**A target density among crystals that contain oxygen**

Among 15 crystals that contain oxygen, which reaches a density of 4.872 g/cm³ to within 0.200 g/cm³? Calculations with Quantum ESPRESSO 7.5 at the LDA level, one crystal at a time, decide it.

The known mean atomic mass of each candidate:

```
candidate,mean atomic mass (u)
LaYAl2O6 (P4/mmm),37.78
ZrHfO4 (P-4m2),55.62
Sr3MgO4 (Pm-3m),43.90
Na4SeSO8 (F222),23.64
Ba4Hf2TiPbO12 (I4/mmm),67.67
MnCo2O4 (spinel),33.83
AgRuO3 (Fd-3m),51.39
NaTaO3 (cubic perovskite),50.39
K2O (antifluorite),31.40
Mg3ZnO4 (R-3m),25.29
V2AlO4 (spinel),27.55
Ba2TiNbO6 (Fm-3m),51.14
Zn2CuO3 (P3m1),40.38
ZrHfTiO6 (P3m1),45.95
KScO2 (R-3m),29.01
```

Earlier results show that, for crystals that contain oxygen, the density is mostly higher when the mean atomic mass is higher. This guides which candidate comes next.

We start with ZrHfTiO6, which gives 7.668 g/cm³. Too high. Next is V2AlO4, with the lower mean atomic mass of 27.55 u, giving 4.925 g/cm³. That is within tolerance. This crystal is the one looked for, and the search ends.